Adjusting pressure to reach a target lattice parameter a in LaIr3 (R-3m)

For LaIr3 (R-3m), the pressure is sought at which the lattice parameter a equals 5.2937 Å to within 0.0060 Å. The calculations employ r2SCAN and were run in VASP. The available settings are limited to 0, 4, 8, 12 and 16 GPa, and calculations at intermediate values are not possible.

The initial run was made at 0 GPa and produced 5.3917 Å. It is established that pressure usually shortens the lattice parameters. Given that the value so far is too high, the next setting to examine is 8 GPa, and its result is 5.3241 Å. A linear estimate from the last two results places the target at about 11.6 GPa. The run was made at 12 GPa, the closest setting available, and yielded 5.2945 Å. This lies within the tolerance of the target, and the search is concluded after three runs.